Finding a wanted density among crystals that contain hafnium

The aim is to find which of 14 crystals that contain hafnium has a density of 10.3 g/cm³, within 0.3 g/cm³. The density is calculated with LDA in VASP, one candidate at a time.

Each candidate's mean atomic mass is known beforehand and appears in the following table.

```
candidate,mean atomic mass (u)
ZrHfO4 (I4_1/a),55.6
ZrHfGe2O6 (P4/mmm),51.1
Hf2N (rutile),123.7
Hf2TiAlC4 (Pmmm),60.0
HfCdN2 (P3m1),79.7
HfTiWN3 (P3m1),75.4
HfTaNb2N4 (Pmm2),75.2
Ba2HfTiO6 (Pmm2),59.7
HfTiO4 (P-42_1m),48.4
Hf3Nb2Ga3 (P6_3/mcm),116.3
LaHfPt2 (Amm2),176.9
HfO2 (P2_1/c),70.2
Hf3TiO8 (Amm2),59.3
NaCaHfNbO6 (F-43m),43.0
```

For crystals that contain hafnium, earlier results show a general trend: where the mean atomic mass is higher, the density is mostly higher. This trend guides the choice.

For the first candidate, Hf3TiO8, the calculated density is 9.6 g/cm³. Since the result is below the target, a crystal with a higher mean atomic mass is chosen next. This is HfO2, whose mean atomic mass is 70.2 u, and its result is 10.6 g/cm³. That result is within the tolerance, so this is the crystal that was sought.